## Tuning the density of ZrSiC2 (R3m) by pressure

Calculations with PET-MAD-S 1.6+D3(BJ), carried out in UPET, are used to find the pressure at which ZrSiC2 (R3m) has a density of 4.969 g/cm³, to within 0.020 g/cm³. At settings other than 0, 5, 10 and 20 GPa, no runs could be done.

Starting at 0 GPa, one obtains 4.486 g/cm³. The current result is too low, and pressure raises the density. This fixes the side on which the next setting is chosen. At 10 GPa the calculation gives 4.749 g/cm³.

By a linear estimate based on the last two runs, the target lies at about 18.4 GPa. The next run is therefore at 20 GPa, with the result 4.975 g/cm³. The deviation from the target is now within the tolerance, and the search is concluded.